At which pressure does the volume per atom of PbTe (rock salt) come to 32.10 Å³, within 0.07 Å³? This is determined here with PET-OMAD-S calculations carried out in UPET 0.3.1. Runs can be carried out only at 0, 0.5, 1, 1.5 and 2 GPa, so the answer has to be found among these settings.

As a starting point, a run at 0 GPa yields 33.39 Å³. So far the value is too high. Since pressure lowers the volume per atom, the next setting should lie on the side that corrects this, and 1 GPa was chosen. It gave 32.68 Å³.

Drawing a straight line through the last two runs places the target near 1.82 GPa. The closest setting that can be used is 2 GPa, and there the result is 32.07 Å³. This result lies close enough to the target, so no further runs are needed.